**Pressure and the volume per atom of GaN (wurtzite)**

Task: find the pressure at which GaN (wurtzite) has a volume per atom of 10.986 Å³ (tolerance 0.030 Å³). Method: LDA, in CP2K 2026.2. Restriction: the setting is limited to 0, 4, 8 and 12 GPa.

The first run is at 0 GPa and gives 11.222 Å³.

It is known that pressure lowers the volume per atom. With the value too high, the search moves to 4 GPa, which gives 11.007 Å³. That meets the target of 10.986 Å³ within the tolerance, so no further run is needed.